Searching crystals of space group I4_1/amd for a chosen minimum direct gap

Using HSE06 in VASP, we calculate the minimum direct gap of 8 crystals of space group I4_1/amd one at a time until one reaches 2.7 eV, within 0.2 eV. The calculations start from crystal structures that PBEsol has already relaxed. We already know the mean atomic mass of every candidate, as the table shows.

| candidate | mean atomic mass (u) |
|---|---|
| MgMoO4 | 30.71 |
| GeO2 | 34.88 |
| ScPO4 | 23.32 |
| MgHfN2 | 57.70 |
| LuVO4 | 48.32 |
| LaPO4 | 38.98 |
| SiGe2 | 57.78 |
| YPO4 | 30.65 |

The choice follows a trend seen in earlier results for crystals of space group I4_1/amd. Those with a higher mean atomic mass mostly have a smaller minimum direct gap.

We start with MgMoO4, whose minimum direct gap comes out at 5.1 eV.

Too high. A higher mean atomic mass should help, so we try LuVO4 (48.32 u) and get 4.5 eV.

We need a lower value, so we choose SiGe2, with a higher mean atomic mass of 57.78 u. Its result is 1.1 eV.

A straight line through the last two results puts the target at a mean atomic mass of about 53.33 u. Of the candidates left, MgHfN2 comes nearest (57.70 u), and it gives 1.8 eV.

The four runs do not produce a match. We expect the wanted crystal to have a mean atomic mass between 48.32 u and 57.70 u, based on the results so far and the guiding rule, yet no untried candidate falls between these values. The closest result remains 1.8 eV, for MgHfN2.